The aim was to identify, among 10 crystals of space group P4/mmm that contain palladium, a crystal whose linear thermal expansion coefficient at 300 K equals 13.80 ×10⁻⁶/K to within 0.10 ×10⁻⁶/K. Calculations at the PET-OMAD-S level were run with UPET for one candidate at a time. From earlier calculations, the following values of bulk modulus are available for the candidates.

| candidate | bulk modulus (GPa) |
|---|---|
| PdIr | 276.4 |
| AgPd | 147.7 |
| VPd | 207.9 |
| AuPd | 177.3 |
| PdRu | 262.1 |
| K2PdBr4 | 11.7 |
| Hg2Pd | 83.0 |
| TaPd | 194.0 |
| PdPt | 237.7 |
| PdRh | 246.2 |

Among crystals of space group P4/mmm that contain palladium, a higher bulk modulus has mostly been found together with a smaller linear thermal expansion coefficient at 300 K in earlier results. The choice of the next candidate is guided by this. A first calculation for VPd gave 9.44 ×10⁻⁶/K. A result below the target was obtained, so AuPd was selected, having a lower bulk modulus of 177.3 GPa. The calculation gave 12.41 ×10⁻⁶/K. Drawing a straight line through the previous two results pointed to a bulk modulus of about 163.0 GPa. Among those left, AgPd (147.7 GPa) was closest. Its result was 12.77 ×10⁻⁶/K. A linear estimate from the last two results indicated a bulk modulus of about 63.0 GPa. The nearest remaining candidate, Hg2Pd (83.0 GPa), yielded 13.13 ×10⁻⁶/K. The value falls short of the target. Accordingly, K2PdBr4, whose bulk modulus is lower at 11.7 GPa, was calculated next and yielded 48.86 ×10⁻⁶/K. The search was ended without a match. From the results obtained so far and the rule by which the search was guided, the bulk modulus of the wanted crystal is expected to lie between 11.7 GPa and 83.0 GPa, but none of the untried candidates falls in that interval. The closest result was obtained for Hg2Pd, with 13.13 ×10⁻⁶/K.